To find which of 10 crystals of two elements has a volume per atom of 26.83 Å³ within 0.50 Å³, I calculated the candidates one by one with AM05 in SIESTA.

The table below gives the known mean atomic mass for every candidate.

| candidate | mean atomic mass (u) |
|---|---|
| KF (rock salt) | 29.0 |
| SnAs (rock salt) | 96.8 |
| CdS (zinc blende) | 72.2 |
| TiRh (CsCl type) | 75.4 |
| SnSe (Pnma) | 98.8 |
| LiCl (rock salt) | 21.2 |
| GaP (wurtzite) | 50.3 |
| SrCl2 (fluorite) | 52.8 |
| Li2Se (antifluorite) | 31.0 |
| TiO2 (I4_1/amd) | 26.6 |

I picked the next candidate using a trend seen in earlier results for crystals of two elements, where those with a higher mean atomic mass mostly also have a larger volume per atom.

1. Starting with SnAs, I obtain 24.18 Å³.
2. To raise the result, I turned to SnSe, which has a higher mean atomic mass of 98.8 u. Its result is 27.03 Å³.

This meets the target: SnSe has 27.03 Å³, and I stopped after two runs.